**Finding the biaxial strain in the (0001) plane that gives GaInSeS (P3m1) a chosen effective hole mass**

Which biaxial strain in the (0001) plane gives GaInSeS (P3m1) an effective hole mass of 0.232 mₑ, within 0.010 mₑ? This is found by calculation, with GLLB-SC in GPAW 26.7.0. The structures had been relaxed beforehand with PBE+D3(BJ). The choice is restricted to -3, -1.5, 0, +1.5 and +3 %.

Starting at 0 %, the value comes out at 0.333 mₑ. Too high. The direction is not yet known, so a second run is made at −3 %. It gives 0.478 mₑ.

The last two runs, joined by a straight line, point to about +2.1 %. The run is made at +1.5 %, the nearest setting, and gives 0.284 mₑ. On a linear estimate the target lies at about +2.7 %. The nearest setting that can be used is +3 %. It gives 0.229 mₑ. That is within the tolerance, so the search ends here.